Finding the share of Te replaced by Se that gives PbTe (rock salt) a chosen mean nearest-neighbour distance

At which share of Te replaced by Se does the mean nearest-neighbour distance of PbTe (rock salt) come to 3.2245 Å, within 0.0090 Å? Calculations with r2SCAN in GPAW answer this. Runs are available only at the following settings: 0, 25, 50, 75 and 100 %.

Starting at 50 %, the calculation gives 3.1795 Å. Too low so far. To find out which way to move, a second run is done at 75 %, with a result of 3.1352 Å. The last two runs, joined by a straight line, give an estimate of about 25 %. The next run therefore goes to 25 %, the nearest available setting, giving 3.2220 Å. The result lies within the tolerance, and the search is finished.